Tuning the electron affinity of ZrPbBr6 (single layer) by biaxial strain in its plane

The question is which biaxial strain in its plane brings the electron affinity of ZrPbBr6 (single layer) to 4.317 eV, within 0.004 eV. Each run uses LDA in GPAW 26.7.0 with local orbitals. Structures were relaxed beforehand with r2SCAN. Only the settings -3, -1.5, 0, +1.5 and +3 % are available for runs.

The search starts at 0 % and gets 4.352 eV. The value exceeds the target, and the right direction is not yet clear. At -1.5 %, the result is 4.331 eV. On a straight line through the last two points, the target lies at about -2.5 %. A run at the nearest setting, -3 %, gives 4.315 eV. That meets the target of 4.317 eV within tolerance. The search stops here, after three runs.